A survey of crystals that contain strontium for a prescribed effective electron mass

Among 11 crystals that contain strontium, a crystal is sought with an effective electron mass of 0.305 mₑ, within a tolerance of 0.010 mₑ. The effective electron mass of each candidate is calculated in turn with PBEsol, using VASP. For each candidate, the minimum direct gap has been determined in earlier calculations. These values are collected below.

| candidate | structure | minimum direct gap (eV) |
|---|---|---|
| SrCaHfTiO6 | F-43m | 2.5 |
| SrPbNF | R3m | 1.5 |
| BaSrHf2O6 | Imm2 | 3.9 |
| SrZnPF | P4/nmm | 0.8 |
| SrAl2SnO6 | I-42m | 0.9 |
| Sr2ZrPbO6 | P4/m | 1.7 |
| SrTi2SnO6 | Fm-3m | 1.5 |
| SrSe | CsCl type | 1.2 |
| Sr5Se4O | I4/mmm | 1.7 |
| SrGeH2O4 | I-42d | 4.3 |
| SrTa2Bi2O9 | I4/mmm | 2.6 |

The choice is guided by a trend in earlier results for crystals that contain strontium: those with a larger minimum direct gap mostly show a larger effective electron mass.

SrTi2SnO6 is calculated first and gives 0.580 mₑ. Since the value exceeds the target, the next candidate should have a smaller minimum direct gap. The choice falls on SrZnPF (0.8 eV), which gives 0.247 mₑ. A straight line through the last two results places the target at a minimum direct gap of about 0.9 eV. Of the remaining candidates, SrAl2SnO6 comes closest, with 0.9 eV, and gives 0.310 mₑ. The result matches the target of 0.305 mₑ, so this crystal is the one sought.